This section identifies which of 12 crystals of three elements reaches a volume per atom of 23.183 Å³ to within 0.600 Å³. Each candidate is calculated in turn with LDA in CP2K. The mean atomic mass, known beforehand for all candidates, is given in the table below.

| candidate | mean atomic mass (u) |
|---|---|
| InAgSe2 (P-4m2) | 95 |
| Bi5SbS6 (P3m1) | 113 |
| Sc2BC2 (I4/mmm) | 25 |
| Ti4C3N (Pm-3m) | 30 |
| Sc3InN4 (Pmm2) | 38 |
| Cd5Hg2S7 (R3m) | 85 |
| CuInS2 (I-42d) | 61 |
| Al4SbAs3 (Cm) | 57 |
| AlGa2Sb3 (P3m1) | 89 |
| AgBiSe2 (R-3m) | 119 |
| Ti3Al4Mo3 (Amm2) | 54 |
| Al3As2N (P3m1) | 41 |

Among crystals of three elements, a higher mean atomic mass mostly goes with a larger volume per atom, according to earlier results. The search uses this trend. The calculation begins with Al3As2N and yields 17.870 Å³. Being below the target, the result calls for a higher mean atomic mass. The next candidate, Al4SbAs3 at 57 u, gives 23.748 Å³. This crystal is therefore the one sought, found after two runs.